Finding the biaxial strain in its plane for a target band gap in AgBiP2Se6 (single layer)

The task is to find the biaxial strain in its plane that gives AgBiP2Se6 (single layer) a band gap of 2.432 eV. The result may differ from the target by 0.006 eV. Each run uses HSE06@PBE in GPAW 26.7.0. The geometries come from an earlier relaxation with PBE, a separate method. The available settings are limited to -3, -1.5, 0, +1.5 and +3 %.

The search starts at 0 %. The result is 2.362 eV. The value so far is too low. The direction of change is not yet known. A run at +3 % is made to find it. It gives 2.204 eV. A linear estimate from the last two runs puts the target near -1.3 %. The closest setting that can be used is -1.5 %. The run there gives 2.418 eV. The value moved toward the target without reaching it. The search continues in the same direction at -3 %. It yields 2.432 eV. That meets the target of 2.432 eV. No further runs are needed.